## Biaxial strain in the (110) plane as a means of setting the band gap of MgIn4HgS8 (F-43m)

At what biaxial strain in the (110) plane does the band gap of MgIn4HgS8 (F-43m) reach 1.292 eV, within 0.030 eV? We answer this with HSE06 calculations in VASP 6.6.1. All structures used here were relaxed beforehand with r2SCAN. Runs are limited to 0, +1.5, +3 and +4.5 %, and no intermediate settings are available.

The initial calculation at 0 % yields 1.909 eV. At the extreme setting used first, the value was too high. Settings on one side are therefore the only ones left, and +3 % was tried next. It gave 1.506 eV. From the last two runs, a linear estimate puts the target at roughly +4.6 %. The run at +4.5 %, the nearest available setting, gives 1.290 eV. This meets the target: at +4.5 % the value is 1.290 eV, after three runs in total.